We have 15 crystals of space group Immm that contain sulfur, and we want to find one with a density of 6.14 g/cm³, within 0.20 g/cm³. The density is calculated with r2SCAN in VASP, one candidate at a time.

We already know the mean atomic mass of every candidate. It is shown in the table below.

| candidate | mean atomic mass (u) |
|---|---|
| Pb3Se2S | 135.3 |
| Pb5Se2S3 | 129.0 |
| Zn3Se2S | 64.4 |
| Hf2SN2 | 83.4 |
| ZnPb2S3 | 96.0 |
| Ge3Se2S | 68.0 |
| BaS2 | 67.2 |
| MgPb2S3 | 89.1 |
| SrS2 | 50.6 |
| Pb5Se4S | 138.4 |
| Sn3Se2S | 91.0 |
| Ag3SF2 | 65.6 |
| Sn5Se4S | 94.1 |
| Ge5Se4S | 71.1 |
| Mg5Zn2S7 | 34.1 |

Let us use what is already known about crystals of space group Immm that contain sulfur. For these crystals, earlier results show that a higher mean atomic mass mostly comes with a higher density, and this helps us decide which candidate to try.

To begin, we calculate Ag3SF2 and obtain a density of 6.86 g/cm³. To bring the value down, a crystal with a lower mean atomic mass is needed. SrS2, with a mean atomic mass of 50.6 u, gives 3.14 g/cm³. A linear estimate from the last two results suggests a mean atomic mass of about 62.7 u. Among the crystals still left, Zn3Se2S is nearest, at 64.4 u. Its result is 5.95 g/cm³. Because this result is within the tolerance, this crystal is the one we were looking for.